**Selecting among crystals of the NiAs type by their minimum optical phonon frequency**

This page records a search among 13 crystals of the NiAs type for a minimum optical phonon frequency of 83.9 cm⁻¹ (tolerance 4.0 cm⁻¹). Each candidate was calculated individually with PET-OMat-S as implemented in UPET. The table below gives, for each candidate, the volume per atom obtained in earlier calculations.

<table>
<tr><th>candidate</th><th>volume per atom (Å³)</th></tr>
<tr><td>CuS</td><td>14.69</td></tr>
<tr><td>AuPb</td><td>26.58</td></tr>
<tr><td>CdSe</td><td>24.06</td></tr>
<tr><td>CaTe</td><td>33.19</td></tr>
<tr><td>TaSb</td><td>23.21</td></tr>
<tr><td>SmTe</td><td>31.61</td></tr>
<tr><td>TiSb</td><td>22.33</td></tr>
<tr><td>FeTe</td><td>19.06</td></tr>
<tr><td>NiTe</td><td>18.41</td></tr>
<tr><td>TiSe</td><td>17.23</td></tr>
<tr><td>MoN</td><td>10.04</td></tr>
<tr><td>WN</td><td>10.20</td></tr>
<tr><td>NiAs</td><td>14.37</td></tr>
</table>

In earlier results for crystals of the NiAs type, crystals with a larger volume per atom have mostly shown a lower minimum optical phonon frequency. This observation is used to choose among the candidates.

For CdSe, the first candidate, the calculated minimum optical phonon frequency is 53.4 cm⁻¹. As the result falls short of the target, the search moves to a smaller volume per atom. The next candidate, NiTe (18.41 Å³), yields 97.0 cm⁻¹. The last two results define a straight line. It reaches the target at a volume per atom of about 20.11 Å³. Among those left, FeTe is closest, at 19.06 Å³, and gives 85.8 cm⁻¹. The result falls within the tolerance, so this crystal is the one that was looked for, and the search ends after three runs.